Target: a density of 5.74 g/cm³ for LiInO2 (R-3m), within 0.01 g/cm³. Setting to vary: strain along [0001] under uniaxial stress. Each value is calculated with LAK in VASP 6.6.1. Only -1.5, -0.75, 0, +0.75 and +1.5 % can be used as settings.

First run: 0 %. Result: 5.71 g/cm³.

We try -1.5 % next, because the value is too low and stretching a crystal usually lowers its density. The run gives 5.78 g/cm³.

The last two runs define a straight line. It meets the target at roughly -0.64 %. At -0.75 %, the nearest setting, we get 5.75 g/cm³.

The result lies within the tolerance, so the search is over.